## Choosing one of the crystals that contain indium by its maximum zone-centre phonon frequency without LO shift

I tried to identify which of 12 crystals that contain indium has a maximum zone-centre phonon frequency without LO shift matching 646.7 cm⁻¹ within 20.0 cm⁻¹. For this I ran SevenNet-l3i5+D3(BJ) calculations in SevenNet 0.13.0, one candidate at a time.

The following table shows the volume per atom of the candidates, as known from earlier calculations.

```
candidate  structure  volume per atom (Å³)
AlGaIn2S6         R3                 19.79
InN         wurtzite                 15.79
Al3InO6           Cm                 10.66
GaIn5Se6          Cm                 28.88
Y6ScInN8        C2/m                 13.88
Sc5InN6         P2/m                 11.47
GaInS2           R3m                 24.00
ScIn3N4         P3m1                 15.34
In4Se3S         P3m1                 28.98
AlInO3            Cm                 11.19
InS            P-6m2                 26.72
ScGaIn2O6         R3                 11.89
```

Earlier results for crystals that contain indium show that those with a larger volume per atom mostly have a lower maximum zone-centre phonon frequency without LO shift. I used this to guide my choice.

The first candidate I calculated was InS, and its maximum zone-centre phonon frequency without LO shift came out as 286.3 cm⁻¹.

Since the result was below the target, I moved to a smaller volume per atom and tried ScIn3N4 (15.34 Å³), which gave 574.5 cm⁻¹.

I drew a straight line through my last two results, which reaches the target at a volume per atom of roughly 12.49 Å³. I therefore chose ScGaIn2O6, whose volume per atom is 11.89 Å³, and got 614.8 cm⁻¹.

Because the result was too low, I looked for a smaller volume per atom and chose Al3InO6 at 10.66 Å³. I got 796.6 cm⁻¹.

The straight line through the two most recent results meets the target at a volume per atom of about 11.67 Å³. The nearest candidate still left was Sc5InN6 (11.47 Å³), which gave 659.1 cm⁻¹.

That meets the target of 646.7 cm⁻¹ within the tolerance, so this is the crystal I wanted, found after five runs.